## Finding the biaxial strain in the (100) plane at which Pb6SeS5 (C2/m) reaches a target strain normal to the plane

The task is to bring the strain normal to the plane of Pb6SeS5 (C2/m) to -2.24 %, within 0.20 %, by changing the biaxial strain in the (100) plane. Each run is a PBEsol calculation in VASP. Only a fixed set of settings can be used. These are -3, -1.5, +1.5 and +3 %.

At -3 %, the first run gives 2.40 %. From physics we know that a crystal that is stretched in a plane usually gets thinner across it. The current value is too high, so we move to -1.5 %. The result is 1.18 %.

Fit a straight line to the last two points. It predicts the target at about +2.7 %. So we try +3 %, which gives -2.21 %. The result lies within the tolerance of the target value. We stop.